## Crystals that contain boron with a given formation energy

This entry searches 15 crystals that contain boron for a formation energy of -1.048 eV/atom within 0.070 eV/atom. Each candidate is calculated in turn with PBEsol in SIESTA 5.4.2. Earlier calculations provide the mean nearest-neighbour distance for all candidates, as shown here.

```
candidate      structure  mean nearest-neighbour distance (Å)
K3Ta3B2O12         P-62m                               1.8444
AlBN2                R3m                               1.6479
Ta3B2C              Amm2                               1.9677
Sc2AlB3N6           P31m                               1.6772
Al2In4B2Sb7As       Amm2                               2.4862
Li2AlBS4             I-4                               2.1130
GaBAs2               R3m                               2.1899
Co4B3               C2/c                               1.9503
Li2BC2            I4/mmm                               1.7402
In6BAs2P5           I4mm                               2.4962
GaB2N3              Imm2                               1.6283
ScB4As5              R3m                               2.1377
La4B2N5             C2/m                               1.9492
YNi2B2C           I4/mmm                               1.8530
AlBAsN               R3m                               1.7982
```

Within crystals that contain boron, earlier data link a larger mean nearest-neighbour distance with a higher formation energy in most cases. This guides the choice, and the rule is not applied beyond crystals that contain boron.

The first candidate is GaBAs2, with a formation energy of 0.022 eV/atom. This is too high, so a crystal with a smaller mean nearest-neighbour distance is next: YNi2B2C, with 1.8530 Å. It gives -0.577 eV/atom. Above target, so a smaller mean nearest-neighbour distance is needed. Sc2AlB3N6, at 1.6772 Å, gives -1.110 eV/atom. With this result the crystal meets the target of -1.048 eV/atom, after three runs in all.